The aim of this search is to find the thickness of a film with (001) faces at which the ionisation energy of AgCl (rock salt) reaches 7.35 eV, within 0.02 eV. Each run is a PBE0@PBE calculation in GPAW. The calculations start from structures that were relaxed earlier with r2SCAN. No run can be made at settings other than 5.4, 10.9, 16.3 and 21.8 Å.

A first run is made at 16.3 Å. It gives 7.05 eV. The value is too low. Since one run alone does not tell which direction raises it, a second run follows at 10.9 Å, giving 7.14 eV. The last step went the right way but not far enough, so the next run is at 5.4 Å, further on. It gives 7.35 eV. This value matches 7.35 eV within the tolerance, which ends the search.

Here is the complete set of runs from this workflow, arranged by the order of execution.

| thickness (Å) | ionisation energy (eV) |
|---|---|
| 16.3 | 7.05 |
| 10.9 | 7.14 |
| 5.4 | 7.35 |